The question here is at which thickness of a film with (10-10) faces the band gap of HgTe (wurtzite) reaches 0.384 eV, within 0.040 eV. I answered it with PBEsol calculations in VASP. Only a fixed set of settings could be run, namely 4, 8, 12 and 15.9 Å.

At 8 Å, the first calculation yielded 0.661 eV.

The result lay above the target, and with only one run the direction was unclear. A run at 4 Å gave 0.967 eV.

That step took the value away from the target. The next run was at 12 Å, on the opposite side, and gave 0.370 eV.

With this value inside the tolerance, I ended the search, having made three runs.